Search among 11 crystals that contain magnesium for a minimum direct gap of 3.4 eV, within 0.1 eV. Each candidate is calculated separately with PBEsol+U, using VASP. For each candidate, the mean atomic mass is already available:

| candidate | structure | mean atomic mass (u) |
|---|---|---|
| MgZnRh4O8 | F-43m | 45.0 |
| MgO | wurtzite | 20.2 |
| MgTiSb2S6 | R3 | 50.8 |
| Mg3Cd2O5 | I4/mmm | 37.8 |
| Mg3Zn3SeS5 | P3m1 | 42.4 |
| MgZnO2 | P-6m2 | 30.4 |
| MgCd3Se2S2 | P3m1 | 72.9 |
| SrYbMg4Sb4 | P2/m | 84.5 |
| MgZnCo4O8 | F-43m | 32.4 |
| MgAs2O6 | C2/m | 30.0 |
| MgO | rock salt | 20.2 |

Within crystals that contain magnesium, earlier results show that candidates with a higher mean atomic mass mostly have a smaller minimum direct gap. The next candidate is chosen accordingly.

1. MgZnRh4O8 is calculated first and gives 0.9 eV.
2. To raise the result, MgO (wurtzite) is taken next, with a lower mean atomic mass of 20.2 u. It gives 3.4 eV.

The result is within the tolerance, so this is the crystal that was looked for.